# On the share of In replaced by Al required for a given Young's modulus of InN (zinc blende)

Which share of In replaced by Al brings the Young's modulus of InN (zinc blende) to 265.5 GPa, within 7.0 GPa? Calculations with r2SCAN in the unnamed code can answer this. No settings other than 25, 50, 75 and 100 % can be used for the runs.

At 100 %, the calculation gives 327.9 GPa.
An extreme setting was used first, and the value it produced is too high. The remaining options are all on one side, so the next run is at 75 %, with the result 265.9 GPa.
This lies within the tolerance, so the search ends here.